# The biaxial strain in the (001) plane required for a chosen mean nearest-neighbour distance in LuYSi2O7 (C2)

The task is to find the biaxial strain in the (001) plane that puts the mean nearest-neighbour distance of LuYSi2O7 (C2) at 1.7453 Å, with a tolerance of 0.0006 Å. We calculate with PET-OMAD-S, using UPET. The available settings are -1.6, -0.8, 0, +0.8 and +1.6 %. There are no runs at any other setting.

First run, at 0 %: 1.7418 Å.

The value so far is too low. Since stretching a crystal usually moves its atoms apart, the next setting to try is +0.8 %, on the side that this points to. It gives 1.7450 Å. This lies within the tolerance of the target, and the search is done.